This search looked among 15 crystals of four elements for one with a volume per atom of 22.949 Å³, within 0.600 Å³. Candidates were calculated one after another using r2SCAN+D3(BJ) in VASP 6.6.1. The table below gives the known mean atomic mass of each candidate.

```json
[
  {"candidate": "TiSn2Se5S", "structure": "P3m1", "mean atomic mass (u)": 79.13},
  {"candidate": "Al3BSb2As2", "structure": "Amm2", "mean atomic mass (u)": 60.64},
  {"candidate": "ReMo2Se3S3", "structure": "Cm", "mean atomic mass (u)": 79.02},
  {"candidate": "NbW3Te4S4", "structure": "P3m1", "mean atomic mass (u)": 106.92},
  {"candidate": "Hf2SnTeS5", "structure": "P3m1", "mean atomic mass (u)": 84.84},
  {"candidate": "Ga6In2Te3Se5", "structure": "P3m1", "mean atomic mass (u)": 89.10},
  {"candidate": "AlB5P2N4", "structure": "Amm2", "mean atomic mass (u)": 16.58},
  {"candidate": "InB3P2N2", "structure": "P2_1/m", "mean atomic mass (u)": 29.65},
  {"candidate": "Ga4TeSe2S", "structure": "P3m1", "mean atomic mass (u)": 74.56},
  {"candidate": "Al2Ga6TeSe7", "structure": "P3m1", "mean atomic mass (u)": 72.04},
  {"candidate": "Ta3MoTe2Se6", "structure": "Pmm2", "mean atomic mass (u)": 113.99},
  {"candidate": "VW2MoS8", "structure": "Pmm2", "mean atomic mass (u)": 64.25},
  {"candidate": "HfTiSe2S2", "structure": "Pm", "mean atomic mass (u)": 74.74},
  {"candidate": "BiSb3Te3Se3", "structure": "R3m", "mean atomic mass (u)": 119.40},
  {"candidate": "ZrTiSn3Se10", "structure": "Cm", "mean atomic mass (u)": 85.66}
]
```

Among crystals of four elements, a higher mean atomic mass mostly went with a larger volume per atom in earlier results, and the search made use of this. The first candidate was InB3P2N2, with a volume per atom of 13.843 Å³. Being too low, this pointed to a crystal with a higher mean atomic mass. The choice was TiSn2Se5S, with 79.13 u, and it gave 24.340 Å³. A linear estimate from the last two results placed the target near a mean atomic mass of 72.57 u. The closest remaining candidate was Al2Ga6TeSe7, at 72.04 u, which gave 25.276 Å³. Contrary to the rule of thumb, Al2Ga6TeSe7 took the value further from the target. The mean atomic mass alone did not decide the outcome, and the search went on. To bring the value down, a lower mean atomic mass was needed. Al3BSb2As2, with a mean atomic mass of 60.64 u, came next and gave 23.105 Å³. This crystal satisfied the target within the tolerance, and no further candidates were checked.